We search for the biaxial strain in the (0001) plane at which the strain normal to the plane of TaNbC2 (P-6m2) reaches -0.28 % within 0.06 %, using PBE calculations in VASP 6.6.1. The available settings are limited to -1.5, -0.75, +0.75 and +1.5 %.

We start at -0.75 % and obtain 0.27 %.

So far the result is too high. From physics, a crystal that is stretched in a plane usually gets thinner across it. This points to +1.5 %, and the run gives -0.56 %.

The last two runs define a straight line that meets the target at about +0.74 %. We therefore calculate at +0.75 %, the nearest option, which gives -0.28 %.

The result meets the target of -0.28 % within the tolerance, so the search stops after three runs.